**Tuning the lattice parameter c of Sr6TeCN2 (P4/mmm) by pressure**

Calculations with PET-OMAD-S in UPET were used to determine at which pressure the lattice parameter c of Sr6TeCN2 (P4/mmm) came to 9.735 Å, within 0.020 Å. The calculations were restricted to the settings 0, 1.5, 3 and 6 GPa, and no other values were accessible.

At 0 GPa, the first run gave 10.060 Å. At this stage the result was too high. It is known that pressure usually shortens the lattice parameters, so the search moved to 3 GPa. There the value was 9.873 Å. A straight line through the last two runs reached the target at about 5.2 GPa. The nearest available setting was 6 GPa, which gave 9.731 Å. That value was close enough to 9.735 Å, and no further runs were made. In total the search took three runs.